Using r2SCAN+rVV10 calculations in the unnamed code, one crystal at a time, we look among 8 crystals of space group Cc for a mean nearest-neighbour distance of 2.435 Å, within 0.004 Å.

The mean atomic mass is already known for every candidate and is listed in the table below.

| candidate | mean atomic mass (u) |
|---|---|
| Mg2CdS3 | 43 |
| Ga2InAsP2 | 65 |
| Ga2Te2S | 85 |
| Ga3AsP2 | 58 |
| ZnSnAsP | 72 |
| Si3Ge3N8 | 30 |
| In3AsP2 | 80 |
| GaIn2AsP2 | 73 |

To guide the choice, we use what earlier results for crystals of space group Cc show, namely that a higher mean atomic mass usually comes with a larger mean nearest-neighbour distance.

1. First we calculate Ga3AsP2 and obtain a mean nearest-neighbour distance of 2.366 Å.
2. This is too low, so we turn to a crystal with a higher mean atomic mass: Ga2InAsP2, whose mean atomic mass is 65 u. It gives 2.405 Å.
3. From a linear estimate through the last two results, the target should lie at a mean atomic mass near 70 u. Of the candidates still open, ZnSnAsP at 72 u is nearest. It gives 2.426 Å.
4. Joining the last two results by a straight line, we expect the target near a mean atomic mass of 75 u. The closest remaining candidate is GaIn2AsP2, at 73 u, which yields 2.439 Å.

With this result the search ends, since the crystal matches the target of 2.435 Å.